There are 10 crystals that contain phosphorus to choose from. We want one whose formation energy is -0.90 eV/atom, within 0.03 eV/atom, and we calculate one candidate at a time with LDA in VASP. Earlier calculations provide a useful starting point. The table lists the volume per atom of every candidate.

```
candidate           volume per atom (Å³)
Ti2Ta2PN3 (I4/mmm)                  11.1
AlTlAsP (R3m)                       24.4
Al2In2As3P (Pm)                     24.1
Al2AsP (P-4m2)                      21.3
Zr4Sb5P3 (Pm)                       20.8
In5As4P (I-4)                       26.9
Ga3InSbP3 (R3m)                     22.8
GaIn2P3 (I-4m2)                     23.0
MoP (WC type)                       14.0
Ti2Ru2AsP (P-6)                     13.9
```

Among crystals that contain phosphorus, a larger volume per atom has mostly gone with a higher formation energy in earlier results. This helps us decide which candidate to try. The first candidate is MoP, which gives -0.77 eV/atom. That is too high, so next we pick a crystal with a smaller volume per atom: Ti2Ta2PN3, at 11.1 Å³. It gives -1.27 eV/atom. A linear estimate from the last two results points to a volume per atom of about 13.2 Å³. Among the remaining crystals, Ti2Ru2AsP is closest at 13.9 Å³, and it yields -0.91 eV/atom. This is within the tolerance of the target, so this crystal is the one we were looking for.